The aim is to find, among 11 films with (110) faces that contain carbon, a crystal with a density of states near the Fermi level of 0.157 states/eV per atom, to within 0.010 states/eV per atom. Each candidate is calculated in turn with PBEsol in Quantum ESPRESSO. For each candidate, the mean nearest-neighbour distance is already known from earlier calculations:

| candidate | crystal structure | film | mean nearest-neighbour distance (Å) |
|---|---|---|---|
| TiNbCN(110) | P4/mmm | 6.5 Å | 2.10 |
| TiTaC2(110) | P4/mmm | 4.4 Å | 2.13 |
| Zr4TaC5(110) | I4/mmm | 6.9 Å | 2.24 |
| Zr2CO(110) | P4/mmm | 4.6 Å | 2.24 |
| HfTa2C3(110) | I4/mmm | 6.7 Å | 2.17 |
| ZrHfC2(110) | P4/mmm | 11.6 Å | 2.28 |
| TaNbC2(110) | P4/mmm | 6.7 Å | 2.15 |
| Ti2CN(110) | P4/mmm | 8.5 Å | 2.06 |
| W6C5(110) | C2/m | 4.4 Å | 2.02 |
| ZrTaCN(110) | P4/mmm | 9.0 Å | 2.15 |
| NbWC2(110) | P4/mmm | 4.4 Å | 2.09 |

Guide for the choice: in earlier results for films with (110) faces that contain carbon, crystals with a larger mean nearest-neighbour distance have mostly had a lower density of states near the Fermi level.

1. My first run is for TiNbCN(110). The density of states near the Fermi level is 0.398 states/eV per atom.
2. That is too high, so I turn to a crystal with a larger mean nearest-neighbour distance: Zr4TaC5(110), at 2.24 Å. It gives 0.161 states/eV per atom.

This crystal fits the requirement. Search complete.